### A target band gap among crystals that contain sodium

The aim is to find, among 9 crystals that contain sodium, one with a band gap of 5.397 eV, within 0.100 eV. Candidates are calculated one after another with optB88-vdW in SIESTA 5.4.2. Known values of the mean nearest-neighbour distance, from earlier calculations, are listed for each candidate below.

```json
[
  {"candidate": "NaMn2InTe4", "structure": "I-42m", "mean nearest-neighbour distance (Å)": 2.77},
  {"candidate": "NaSb", "structure": "P2_1/c", "mean nearest-neighbour distance (Å)": 3.08},
  {"candidate": "Na2LiBi3S6", "structure": "C2/m", "mean nearest-neighbour distance (Å)": 2.84},
  {"candidate": "NaIn", "structure": "Fd-3m", "mean nearest-neighbour distance (Å)": 3.23},
  {"candidate": "Na2AuAs", "structure": "Cmcm", "mean nearest-neighbour distance (Å)": 2.76},
  {"candidate": "NaLiCrO4", "structure": "Cmcm", "mean nearest-neighbour distance (Å)": 1.81},
  {"candidate": "NaBiO3", "structure": "R-3", "mean nearest-neighbour distance (Å)": 2.20},
  {"candidate": "K3NaS2O8", "structure": "P-3m1", "mean nearest-neighbour distance (Å)": 1.82},
  {"candidate": "Na2In", "structure": "I4/mcm", "mean nearest-neighbour distance (Å)": 3.22}
]
```

The search relies on a trend seen in earlier results for crystals that contain sodium. Those with a larger mean nearest-neighbour distance mostly have a smaller band gap. For a start, NaSb is taken. Its band gap is 0.341 eV. Too low. The search moves to a smaller mean nearest-neighbour distance and takes K3NaS2O8 (1.82 Å). Its result is 5.415 eV. The result meets the target value 5.397 eV. This crystal is the one sought, found after two runs.